Search over biaxial strain in the (0001) plane for a target mean nearest-neighbour distance in Cd4HgSe5 (P3m1)

For Cd4HgSe5 (P3m1), runs with r2SCAN in VASP 6.6.1 search for the biaxial strain in the (0001) plane that brings the mean nearest-neighbour distance to 2.6789 Å, within 0.0010 Å. Runs are possible only at -1.2, 0, +1.2 and +2.4 %.

First run: 0 %, giving 2.6617 Å.

So far the result is too low. Because stretching a crystal usually moves its atoms apart, the search turns to +1.2 %. The run there gives 2.6727 Å.

A straight line through the last two runs reaches the target at about +1.9 %. The nearest available setting, +2.4 %, gives 2.6794 Å.

This falls within the tolerance, so the search for 2.6789 Å ends with three runs.

Run log, in chronological order:

| strain (%) | mean nearest-neighbour distance (Å) |
|---|---|
| 0 | 2.6617 |
| 1.2 | 2.6727 |
| 2.4 | 2.6794 |